We look for the biaxial strain in the (111) plane that brings the minimum direct gap of CaF2 (fluorite) to 7.62 eV, within 0.01 eV, using LDA calculations in the unnamed code. Only the settings -1, -0.5, 0, +0.5 and +1 % are available for runs.

The first run, at 0 %, gives 7.65 eV. The result exceeds the target. A second run, at +0.5 %, shows the direction and gives 7.62 eV. The result is close enough to 7.62 eV, and the search is complete after two runs.